Finding a crystal with a required minimum direct gap among crystals that contain silicon

In this example we ask which of 10 crystals that contain silicon has a minimum direct gap of 5.25 eV, within 0.20 eV. The minimum direct gap is calculated for one candidate at a time, using PBEsol in GPAW. Before we begin, it is helpful to see the volume per atom of each candidate. The values in the table come from earlier calculations.

```
candidate          volume per atom (Å³)
Ca4SiGe (P4/mmm)                  29.98
SiGePb2O8 (P3)                    20.65
HfSi3O8 (C2)                      17.70
Si3Ge (P-3m1)                     20.74
SiSn (I2_12_12_1)                 26.54
SiGeSn2O8 (C2)                    15.68
HfSi2GeO8 (I-4m2)                 10.21
SiGe5 (P3m1)                      22.44
Si6GeSnO16 (C2)                   15.12
NaAlSi2O6 (C2/c)                  10.26
```

Within crystals that contain silicon, earlier results show that the minimum direct gap is mostly smaller when the volume per atom is larger. This observation guides the choice that follows.

A first calculation is made for SiGe5. The result is 0.30 eV.

We are below the target, so we look for a smaller volume per atom. The choice falls on NaAlSi2O6, with 10.26 Å³, which gives 5.28 eV.

Its value matches the target of 5.25 eV within the tolerance, so this crystal is the one we sought.